# Matching a required shear modulus within a set of crystals that contain sulfur

Here the search runs over 12 crystals that contain sulfur. The aim is a shear modulus of 13.5 GPa, within 0.6 GPa, and each candidate is calculated separately with PET-OMat-S+D3(BJ) in UPET.

Previous calculations provide the formation energy for all candidates. They are shown in the table that follows.

| candidate | structure | formation energy (eV/atom) |
|---|---|---|
| Zr3HfSe7S | P3m1 | −1.3852 |
| Zr2SeS3 | P3m1 | −1.5886 |
| Cd4TeS3 | P-4m2 | −0.5796 |
| Cd2SeS | I-42d | −0.6154 |
| ZrSn2Se2S4 | P3m1 | −0.8325 |
| Al6Se5S | Cm | −0.6905 |
| Zn3HgS4 | P3m1 | −0.6763 |
| AlGa2In3Se3S3 | Cm | −0.5837 |
| Zn6TeS5 | C2 | −0.7658 |
| Hf3Se5S | Cm | −1.4006 |
| ZnBeCdHgS4 | Cm | −0.6345 |
| Zn3BeSeS3 | R3m | −0.8545 |

For crystals that contain sulfur, previous results indicate that the formation energy and the shear modulus tend to move in opposite directions, those with a higher formation energy mostly having a lower shear modulus. We use this to pick candidates.

We begin with Zr2SeS3 and obtain 27.4 GPa. The result lies above the target. We therefore turn to a crystal with a higher formation energy, namely Zn3BeSeS3 (−0.8545 eV/atom), and obtain 37.4 GPa. Contrary to the rule of thumb, Zn3BeSeS3 lies further from the target. Evidently the formation energy is not the whole story, and we continue. To bring the value down, we move to a higher formation energy and take Cd4TeS3, at −0.5796 eV/atom. The calculation gives 13.7 GPa. With this, the crystal that matches the target of 13.5 GPa has been found.